This search goes through 11 crystals that contain lanthanum to find a shear modulus of 43.2 GPa, within 2.0 GPa. We calculate the shear modulus with PBEsol in VASP 6.6.1 for one crystal at a time.

For each candidate, the formation energy is already known from earlier calculations:

<table>
<tr><th>candidate</th><th>structure</th><th>formation energy (eV/atom)</th></tr>
<tr><td>LaAgSb2</td><td>P4/nmm</td><td>-0.7774</td></tr>
<tr><td>La2CdSiO6</td><td>R-3</td><td>-2.8585</td></tr>
<tr><td>LaN</td><td>P6_3/mmc</td><td>-1.3628</td></tr>
<tr><td>LaSc2BiO6</td><td>R3</td><td>-3.0354</td></tr>
<tr><td>La2Be3As4</td><td>P-6m2</td><td>-0.5432</td></tr>
<tr><td>BaLaAlO4</td><td>I4mm</td><td>-3.2002</td></tr>
<tr><td>Ba2LaTaO6</td><td>Fm-3m</td><td>-3.1781</td></tr>
<tr><td>LaMg2Al3</td><td>P6/mmm</td><td>-0.1765</td></tr>
<tr><td>LaAsO4</td><td>I4_1/a</td><td>-2.4578</td></tr>
<tr><td>KLaC2O6</td><td>Cm</td><td>-2.2130</td></tr>
<tr><td>LaGa2Ag3O6</td><td>C2/m</td><td>-1.5524</td></tr>
</table>

To choose among the candidates, the search uses what earlier results show for crystals that contain lanthanum, namely that a higher formation energy mostly comes with a lower shear modulus.

The first candidate, LaAgSb2, gives 35.7 GPa.

The result lies below the target. We therefore turn to LaN, whose formation energy of -1.3628 eV/atom is lower, and obtain 21.0 GPa.

With LaN, the result departs from the target despite the rule of thumb, so the formation energy alone does not settle it. A lower formation energy should raise the value, so we try La2CdSiO6 (-2.8585 eV/atom) and find 43.9 GPa.

This value meets the target of 43.2 GPa, so the search has found its crystal.